# Search among films that contain zinc for a target surface energy

Target: surface energy of 0.832 J/m² (tolerance 0.070 J/m²). Candidates: 12 films that contain zinc. Method: MACE-MPA-0, MACE 0.3.16, one candidate per run.

Earlier calculations give the following mean nearest-neighbour distance for each candidate.

| candidate | crystal structure | film | mean nearest-neighbour distance (Å) |
|---|---|---|---|
| Mg3Zn2O5(001) | Immm | 22.5 Å | 2.100 |
| HgZnTe2(11-20) | R3m | 4.4 Å | 2.672 |
| ZnCuPt2(110) | Heusler | 6.4 Å | 2.606 |
| ZnIr2B2(101) | I4/mmm | 8.6 Å | 2.157 |
| ZnGeN2(010) | Pna2_1 | 9.6 Å | 1.885 |
| ZnCd4Te5(100) | Imm2 | 9.2 Å | 2.756 |
| MgZnO2(11-20) | R3m | 8.2 Å | 1.943 |
| ZnHg2Te3(010) | Imm2 | 13.7 Å | 2.740 |
| ZnSnO3(001) | C2/m | 23.0 Å | 1.998 |
| ZnSnN2(11-20) | P-6m2 | 3.6 Å | 2.087 |
| ZnIn2Se4(101) | I-42m | 10.5 Å | 2.508 |
| ZnO(100) | P4_2/mnm | 8.3 Å | 1.927 |

In earlier results for films that contain zinc, mean nearest-neighbour distance and surface energy mostly move in opposite directions: a larger mean nearest-neighbour distance means a lower surface energy. This informs which candidate is tried.

The search starts with ZnCd4Te5(100), which gives 0.161 J/m². Below target. A candidate with a smaller mean nearest-neighbour distance is taken: ZnIn2Se4(101), mean nearest-neighbour distance = 2.508 Å, giving 0.385 J/m². A straight line through the last two results puts the target at a mean nearest-neighbour distance of about 2.013 Å. Of the candidates left, ZnSnO3(001) comes nearest, at 1.998 Å, and it gives 0.843 J/m². With 0.843 J/m², ZnSnO3(001) meets the target of 0.832 J/m² after three runs.